### Searching among crystals of three elements for a crystal with a set maximum zone-centre phonon frequency without LO shift

Which of 9 crystals of three elements has a maximum zone-centre phonon frequency without LO shift of 443 cm⁻¹, within 20 cm⁻¹? I calculate the maximum zone-centre phonon frequency without LO shift with PBE in GPAW 26.7.0, one candidate at a time.

The table gives the volume per atom of each candidate, taken from earlier calculations.

| candidate | volume per atom (Å³) |
|---|---|
| Hg2SeS (P3m1) | 28.94 |
| Al3As2P (P3m1) | 22.66 |
| TaW2Mo (P4/mmm) | 16.47 |
| MgHgS2 (P3m1) | 25.01 |
| Hg2TeSe (P3m1) | 33.80 |
| Sb2AsP (P-4m2) | 29.40 |
| InBP2 (P3m1) | 18.34 |
| CaMn2Sb2 (P-3m1) | 25.51 |
| HfGeO4 (P-4m2) | 10.89 |

For crystals of three elements, earlier results link a larger volume per atom to a lower value of maximum zone-centre phonon frequency without LO shift in most cases. I pick candidates with this in mind. For Sb2AsP, the first candidate, the maximum zone-centre phonon frequency without LO shift comes out as 232 cm⁻¹. That is too low, so I take a crystal with a smaller volume per atom next: InBP2, whose volume per atom is 18.34 Å³. It gives 693 cm⁻¹. A linear estimate from the last two results gives a volume per atom of roughly 24.34 Å³. The closest remaining candidate is MgHgS2 (25.01 Å³), which yields 311 cm⁻¹. The straight line through the last two results crosses the target at a volume per atom near 22.71 Å³. The nearest candidate still open is Al3As2P, with 22.66 Å³, and its result is 420 cm⁻¹. After four runs, I stopped the search at this point. The results so far and the rule guiding the search place the wanted crystal at a volume per atom between 18.34 Å³ and 22.66 Å³, yet none of the candidates I have not tried falls in that interval. The closest result was that of Al3As2P, at 420 cm⁻¹.